Which biaxial strain in its plane gives CdSn5O6 (single layer) a band gap of 1.84 eV? We accept results within 0.01 eV. The calculations use VASP with r2SCAN. We can only run the calculation at -1.6, -0.8, 0, +0.8 and +1.6 %. No other settings are available.

We begin with 0 % and obtain 1.77 eV. The value is too low. We do not yet know the direction, so a second run is made at +1.6 %. The result is 1.91 eV. We draw a straight line through the last two results. It meets the target near +0.80 %. We run at +0.8 %, the closest setting, and get 1.83 eV. It is within the tolerance. So three runs were enough to reach the target.